For Ba2TiSnO6 (Fm-3m), I searched for the biaxial strain in the (110) plane that brings the maximum zone-centre phonon frequency without LO shift to 704.01 cm⁻¹ ± 2.00 cm⁻¹. All runs used PBE in VASP. Only the settings 0, +0.75, +1.5 and +2.25 % are open to me for calculations.

Starting point: 0 %, result 715.95 cm⁻¹. I started at the end of the available range and got a value that was too high. That leaves only the settings on one side, and I continued with +0.75 %, which gave 704.22 cm⁻¹. The result lies within the tolerance of the target, so no further runs are needed.